This search goes through 10 crystals of three elements to find one whose band gap is 1.807 eV, within 0.100 eV. Candidates are run one at a time with GLLB-SC in GPAW. The crystal structures were relaxed beforehand with PBEsol, a different method from the one used for these values. We already have the mean atomic mass for all candidates, as listed here.

| candidate | structure | mean atomic mass (u) |
|---|---|---|
| Mg2TeSe | P-4m2 | 63.8 |
| NaSbTe2 | R-3m | 100.0 |
| MgCd5S6 | P3m1 | 64.9 |
| KSbF6 | Fm-3m | 34.4 |
| ZrHfS4 | P2_1/m | 66.3 |
| AlGa5As6 | P3m1 | 68.8 |
| KSbS2 | C2/c | 56.2 |
| CsPbI3 | cubic perovskite | 144.2 |
| K4ZnP2 | R-3m | 40.5 |
| In3BP4 | P-43m | 59.9 |

The search is guided by a trend seen in earlier results for crystals of three elements. Those with a higher mean atomic mass mostly have a smaller band gap.

We start with MgCd5S6, which gives 2.745 eV. That is too high, so the next candidate has a higher mean atomic mass: AlGa5As6, with 68.8 u. It gives 1.207 eV. Too low, so we choose a lower mean atomic mass. The next candidate is ZrHfS4 (66.3 u), which gives 1.860 eV. Since this matches 1.807 eV within the tolerance, the search ends with this crystal.